# A search among crystals that contain aluminium for a given longitudinal speed of sound

Which of 12 crystals that contain aluminium has a longitudinal speed of sound of 4.11 km/s, to within 0.20 km/s? To answer this, candidates are calculated one after another with PET-OMat-S, using UPET. The table below gives the known mean atomic mass for every candidate.

| candidate | structure | mean atomic mass (u) |
|---|---|---|
| YAlGaN3 | Cc | 38 |
| AlMo4C3 | P6_3/mmc | 56 |
| Al2B2P3N | Fmm2 | 23 |
| AlN | wurtzite | 20 |
| Ta3AlRu2 | P4/mmm | 129 |
| AlCdSbS | R3m | 73 |
| LaAl2 | cubic Laves | 64 |
| Sc4AlRu3 | Im-3m | 64 |
| YSc2AlN4 | Pmmm | 33 |
| AlCuAg | I4mm | 66 |
| Li2AlGaTeSe3 | P1 | 59 |
| Al2CuAgS4 | I-4 | 44 |

For crystals that contain aluminium, a higher mean atomic mass has mostly been accompanied by a lower longitudinal speed of sound in earlier results. This relation is used to direct the search.

The search started from YSc2AlN4, for which the calculated longitudinal speed of sound is 8.80 km/s. The result lies above the target. Accordingly, AlCdSbS was selected, whose mean atomic mass of 73 u is higher. Its calculation yielded 4.22 km/s. As this agrees with the target of 4.11 km/s, the crystal in question is the one sought, found after two runs.